# Choosing the biaxial strain in the (010) plane for a wanted mean nearest-neighbour distance of NbSb2 (C2/m)

Question: at which biaxial strain in the (010) plane does the mean nearest-neighbour distance of NbSb2 (C2/m) reach 2.8102 Å, within 0.0030 Å? Calculations with r2SCAN in VASP answer it. The only available settings are -3.6, -2.4, -1.2 and 0 %.

The search starts at 0 %, which gives 2.8638 Å. Because stretching a crystal usually moves its atoms apart, a value that is too high points to −2.4 % as the next setting. It gives 2.8323 Å. The linear estimate from the last two runs is about −4.1 %, so the next run is at −3.6 %, the nearest setting: 2.8096 Å. That is close enough to the target of 2.8102 Å, and the search stops after three runs.

The table lists every run from this page in the order it was made.

```
strain (%)  mean nearest-neighbour distance (Å)
0                                        2.8638
−2.4                                     2.8323
−3.6                                     2.8096
```